This section looks for the share of Ga replaced by Al at which GaIn2P3 (Cm) has a lattice parameter a of 4.0449 Å. A deviation of 0.0004 Å is allowed. The calculations use PET-OMAD-S in UPET. The calculations can only be done at 0, 25, 50, 75 and 100 %.

I started at 50 %. This gives 4.0487 Å. This is too high. One result is not enough to tell which way to change the setting. I therefore tried 100 %, which gives 4.0529 Å. Following a straight line through the last two points, the target lies near 5 %. The next run is therefore at 0 %. It gives 4.0446 Å. This value is close enough to 4.0449 Å. No further runs are needed.